## Band gap of Sc3In2N5 (Immm) as a function of share of Sc replaced by Y

Target: band gap of Sc3In2N5 (Immm) at 2.133 eV ± 0.003 eV. Variable: share of Sc replaced by Y. Method mBJ, program VASP. Before the runs, all structures had been relaxed with PBE. Runs are available only at 0, 33.3, 66.7 and 100 %.

The first calculation, at 33.3 %, gives 2.125 eV.

Too low. One run does not show the direction, so a second run at 0 %: 2.100 eV.

Wrong direction. Next at 66.7 %, on the other side: 2.132 eV.

The result is close enough to 2.133 eV. Search ends.

All runs described above, in the order they were made:

```
share replaced (%)	band gap (eV)
33.3	2.125
0	2.100
66.7	2.132
```